The question is which biaxial strain in the (0001) plane brings the density of MgZn2CdS4 (P3m1) to 3.948 g/cm³, within 0.010 g/cm³. Each run uses PBEsol in the unnamed code. Available settings for runs: -2, -1, 0, +1 and +2 %, and none in between.

At 0 %, the result is 3.847 g/cm³. The current value is too low. As stretching a crystal usually lowers its density, the search steps to -1 % and obtains 3.895 g/cm³. A linear estimate from the last two runs puts the target near -2.1 %. The closest setting, -2 %, yields 3.946 g/cm³. That meets the target of 3.948 g/cm³ within tolerance. The search stops here, after three runs.